For SiGe (Cm), we seek the biaxial strain in the (010) plane at which the density equals 3.936 g/cm³ within 0.010 g/cm³, using r2SCAN calculations in VASP 6.6.1. For reference, the available settings are -1.6, -0.8, 0, +0.8 and +1.6 %, and no others.

At 0 %, the first calculation yields 3.907 g/cm³.
A value that is too low calls for a change of setting, and stretching a crystal usually lowers its density. The next choice is −1.6 %, with a result of 4.003 g/cm³.
The last two points define a straight line that meets the target at about −0.48 %. At −0.8 %, the closest available setting, the value is 3.955 g/cm³.
The search stops here with no setting found. The target of 3.936 g/cm³ falls between the results for the neighbouring settings −0.8 % and 0 %, but both miss the tolerance. The closest result is 3.955 g/cm³, for −0.8 %. Between them, a straight line reaches the target at about −0.48 %.